To find which of 12 aluminium vacancies has a defect formation energy of 4.68 eV within 0.30 eV, I calculated the defect formation energy for one candidate at a time with PBE in VASP 6.6.1. Here are the outward shifts of the neighbours of the candidates, taken from calculations done before:

\begin{tabular}{lrrr}
\hline
candidate & crystal structure & defect & mean outward shift of neighbours (Å) \\
\hline
AlGa2P3 & P3m1 & Al vacancy (site 1 of 2), cell of 35 atoms & -0.07 \\
Ti2TaAl11Ni2 & P4mm & Al vacancy (site 7 of 7), cell of 31 atoms & -0.09 \\
Al3InO6 & R3 & Al vacancy (site 2 of 3), cell of 39 atoms & 0.21 \\
Sr5Al9 & R-3m & Al vacancy (3-fold site), cell of 27 atoms & -0.06 \\
Al8AsP7 & R3m & Al vacancy (site 5 of 8), cell of 47 atoms & -0.01 \\
AlGaInN3 & P3m1 & Al vacancy (site 2 of 2), cell of 35 atoms & 0.42 \\
TiTaNbAl9 & Fmm2 & Al vacancy (next to 8 Al, 2 Ta and 2 Ti), cell of 35 atoms & -0.05 \\
Al3Ga3As5N & Pmm2 & Al vacancy (site 3 of 3), cell of 23 atoms & -0.15 \\
AlSb & wurtzite & Al vacancy, +1\% biaxial strain in the (0001) plane, cell of 35 atoms & -0.15 \\
Al3InN4 & Pm-3m & Al vacancy, cell of 31 atoms & 0.19 \\
TiAl10Mo & P312 & Al vacancy (site 3 of 5), cell of 35 atoms & -0.02 \\
AlCu3 & P4/mmm & Al vacancy, cell of 31 atoms & -0.03 \\
\hline
\end{tabular}

Among aluminium vacancies, a larger outward shift of the neighbours has mostly gone together with a higher defect formation energy in earlier results, and we can use that to pick candidates.

First up is the Al vacancy in AlCu3, with a defect formation energy of 1.75 eV. To bring the value up, the next candidate needs a larger outward shift of the neighbours. That is the Al vacancy in Al3InN4, with 0.19 Å, which gives 4.83 eV. So this crystal is the one, found after two runs.